Selecting from crystals of space group Cm by their effective electron mass

We look for an effective electron mass of 0.269 mₑ, to within 0.006 mₑ, among 10 crystals of space group Cm, calculating the candidates one by one with GLLB-SC in GPAW. The geometries were not relaxed in this step, but earlier with PBEsol. The following table summarises what earlier calculations tell us about the band gap of each candidate.

```
candidate    band gap (eV)
Cd3PbTe2Se2            1.6
Zn5HgTe5S              1.1
GaAlN2                 4.7
HgPb5Te5S              1.3
Mg4TeSe3               4.1
Cd5HgTe5S              1.0
Zn3PbTe2Se2            1.4
Hg3PbTe2Se2            0.7
MgCd3Se2S2             2.3
Zn5CdTe2S4             1.6
```

Previous results for crystals of space group Cm point to a simple trend, in which those with a larger band gap mostly also have a larger effective electron mass. The choice of candidates follows this trend. The first candidate is MgCd3Se2S2, and its effective electron mass comes out as 0.173 mₑ. The result is below the target, so we pick a crystal with a larger band gap. Mg4TeSe3, at 4.1 eV, gives 0.246 mₑ. The straight line through the last two results meets the target at a band gap of about 4.7 eV, so GaAlN2, with 4.7 eV, comes next. It gives 0.270 mₑ. This is the crystal we were looking for, and the search ends here.